Setting the band gap of PbSe (rock salt) through the thickness of a film with (110) faces

Goal: the thickness of a film with (110) faces at which PbSe (rock salt) has a band gap of 2.082 eV, within 0.080 eV. Calculations with GLLB-SC in GPAW. All structures had been relaxed with LDA before these calculations. Only 4.4, 8.7, 13.1 and 17.4 Å are available as settings.

At 4.4 Å the result is 3.031 eV.

Value too high at the extreme setting of the first run. That leaves settings on one side only. Next: 8.7 Å, giving 2.128 eV.

The target of 2.082 eV is met within tolerance, so the search stops here.